**Which share of Ge replaced by Sn gives the wanted Poisson's ratio for Mg2Ge (antifluorite)**

The Poisson's ratio of Mg2Ge (antifluorite) should come to 0.2290, within 0.0040. The question is which share of Ge replaced by Sn achieves this. Runs with PET-OMAD-S in UPET are used to find out. Settings are fixed in advance. They are 0, 25, 50, 75 and 100 %, and runs are possible at these only.

The first run is at 75 %. It gives 0.2403.

The result lies above the target. A second setting is needed to see the trend. At 100 %, the value is 0.2925.

The target lies the other way. The next setting is 25 %. It yields 0.2268.

That is close enough to 0.2290. No further runs are needed.

Between the runs, interpolation places exactly 0.2290 at roughly 33.1 %.